# Determination of the strain along [100] under uniaxial stress that gave CeRu2Si2 (I4/mmm) the wanted mean nearest-neighbour distance

The objective was a mean nearest-neighbour distance of 2.540 Å (tolerance 0.002 Å) for CeRu2Si2 (I4/mmm), adjusted through the strain along [100] under uniaxial stress. Runs were done in UPET 0.3.1 with PET-OMat-S. Runs were restricted to -3, -2, -1 and 0 %.

A first calculation at 0 % returned 2.554 Å. The last result was too high. The next setting, -1 %, was chosen on the side indicated by the fact that stretching a crystal usually moves its atoms apart. It gave 2.544 Å. The step had not gone far enough. Going on to -2 % gave 2.534 Å. The search was closed with no setting inside the tolerance. Results for -2 % and -1 %, which were neighbours in the available set, lay on either side of 2.540 Å. -1 % gave the closer value, 2.544 Å. A straight-line fit between them reached the target at approximately -1.4 %.